The task is to find, among 9 sheets that contain selenium, one with an electron affinity of 4.80 eV ± 0.05 eV. The candidates are calculated one after another with LDA in GPAW. All calculations used structures previously relaxed with rev-vdW-DF2.

The band gap of each candidate is known from earlier calculations and is listed below.

\begin{tabular}{lrr}
\hline
candidate & form & band gap (eV) \\
\hline
WTeSe & single layer & 1.4 \\
W2Te3Se & 2 layers & 1.0 \\
PtSn3Se8 & single layer & 0.8 \\
PtSeS & single layer & 1.4 \\
MoSe2 & 4 layers & 0.9 \\
Ge4TeSe3 & single layer & 1.0 \\
Sb4Te5Se & 2 layers & 0.3 \\
CrAgP2Se6 & 2 layers & 0.7 \\
PtSe2 & 2 layers & 0.3 \\
\hline
\end{tabular}

For sheets that contain selenium, earlier results suggest that a larger band gap usually comes with a smaller electron affinity, so the choice follows that trend.

We start with PtSe2, which gives 4.90 eV.

The value is too high. Moving to a larger band gap, we calculate CrAgP2Se6, whose band gap is 0.7 eV, and obtain 4.79 eV.

Since this value is within the tolerance of the target, the crystal is the one sought, found after two runs.